This search looks for the strain along [1-100] under uniaxial stress at which MoS2 (R3m) reaches a transverse strain of -0.21 %, within 0.04 %. I ran the calculations with HSE06+D3 in VASP 6.6.1. The available settings are limited to -2, -1, +1 and +2 %, and I have no runs at any other value.

At +2 %, the first result was -0.43 %.

The last value was too low. Because a crystal that is stretched in one direction usually shrinks across it, I chose +1 % for the next run, and it gave -0.21 %. The result lies within the tolerance of the target, so no further runs are needed.